This memo describes a search for the biaxial strain in the (10-10) plane at which BaSi2 (CdI2 type) has a minimum optical phonon frequency of 140.71 cm⁻¹, with a tolerance of 0.50 cm⁻¹. The calculations use r2SCAN in VASP. Only the following settings can be evaluated: -1.5, -0.75, 0, +0.75 and +1.5 %.

A first calculation at 0 % yields 138.59 cm⁻¹.

With the value too low and only one run available, the correct direction is unknown. A run at -0.75 % gives 140.59 cm⁻¹.

The result is close enough to the target, and the search stops after two runs.